### Finding the pressure that gives Al2In4Sb3N3 (P3m1) its wanted lattice parameter c

At which pressure does the lattice parameter c of Al2In4Sb3N3 (P3m1) reach 25.79 Å, within 0.02 Å? Calculations with r2SCAN+rVV10 in VASP answer this. The available runs use 0, 0.5, 1 and 1.5 GPa, and nothing lies in between.

Starting at 0 GPa, we find 26.26 Å. So far the value is too high. We know that pressure usually shortens the lattice parameters. This points to 0.5 GPa as the next setting, and it yields 26.02 Å. A straight line through the last two runs reaches the target at about 0.98 GPa. The nearest available setting is 1 GPa, and it gives 25.93 Å. From a straight line through the last two points, the target lies at about 1.78 GPa. The nearest setting, 1.5 GPa, gives 25.79 Å. The result falls within the tolerance, which completes the search.